We have 14 crystals that contain antimony to choose from. We want one with a longitudinal speed of sound of 4.1 km/s, give or take 0.1 km/s. Each candidate is calculated in turn with PET-OMat-S+D3(BJ) in UPET 0.3.1.

Here is the mean atomic mass of each candidate. These values are already known.

\begin{tabular}{lr}
\hline
candidate & mean atomic mass (u) \\
\hline
Al2In4SbAs5 (Cm) & 84 \\
B6Sb5P (P31m) & 59 \\
Ga3SbAsP (Cm) & 73 \\
Al3SbAs2 (P3m1) & 59 \\
Al5Ga3Sb2As6 (Cm) & 65 \\
Ga2InSb3 (P6\_3mc) & 103 \\
Ga3SbAsP (Imm2) & 73 \\
InAlSb2 (R3m) & 96 \\
In4Sb2AsP (P-42m) & 101 \\
GaInSb2 (Pmc2\_1) & 107 \\
AlGa4InSb6 (R3) & 96 \\
Al3SbAsP (Cm) & 51 \\
AlGa4Sb5 (R3m) & 91 \\
AlGaInSb3 (Pm) & 96 \\
\hline
\end{tabular}

Earlier results give us a rule of thumb for crystals that contain antimony. When the mean atomic mass is higher, the longitudinal speed of sound is mostly lower. This guides which candidate we try. We start with Ga2InSb3. The result is 3.7 km/s. This is too low, so we go to a crystal with a lower mean atomic mass. That is AlGa4InSb6, with 96 u. Its result is 3.9 km/s. From the last two results, a straight line points to a mean atomic mass of roughly 89 u. We take AlGa4Sb5, with 91 u, as the closest. It gives 4.1 km/s. The search is over after three runs: this crystal is the one we were looking for.